How to tune the film height of GeSe (single layer) through the biaxial strain in its plane

We look for the biaxial strain in its plane at which GeSe (single layer) has a film height of 2.616 Å. A result within 0.005 Å of this counts as a match. All runs use PBEsol in GPAW. The settings available to us are limited to -1.5, 0, +1.5 and +3 %, so the search has to stay within these values.

To start, we run the calculation at +3 %. It gives 2.582 Å.

With +1.5 %, the next run gives 2.616 Å. We chose this setting because the first run, made at one end of the range, gave a value that was too low, which leaves only the settings on one side. Because this is within the tolerance, the search is finished after two runs.